### A screen of crystals of four elements by Debye temperature

The question is which of 13 crystals of four elements has a Debye temperature of 648.0 K, within 20.0 K. To answer it, the Debye temperature is calculated with MACE-MPA-0 in MACE, one candidate after the other.

Already available for all candidates is the mean atomic mass, shown in the table.

```
candidate     structure  mean atomic mass (u)
Zr10SiSb6As       P-31m                 96.99
ZrTiVN3            P3m1                 38.68
Ti2TaSiC2          P3m1                 54.80
YSc2Cu3O6          C2/m                 38.79
In2Ag3BiO6         C2/m                 71.52
Hf2InCuO6            R3                 63.13
MnCoIrGe          F-43m                 94.68
Ni5Ru2Si2Ge2       P3m1                 63.37
InB4Sb4P            I-4                 67.61
NiAu2PdSn4        P-3m1                129.24
Ge2Sn2TeSe3          Cm                 93.40
RbLuAsI             R3m                115.56
Li2NbFe3O8         R-3m                 28.74
```

The choice here is guided by earlier results for crystals of four elements: a higher mean atomic mass mostly comes with a lower Debye temperature.

First in line is Ti2TaSiC2, with a calculated value of 618.3 K. This is too low, so a crystal with a lower mean atomic mass is tried next: ZrTiVN3, whose mean atomic mass is 38.68 u. It gives 659.4 K. The result is close enough to 648.0 K, so this crystal is the one the search was looking for.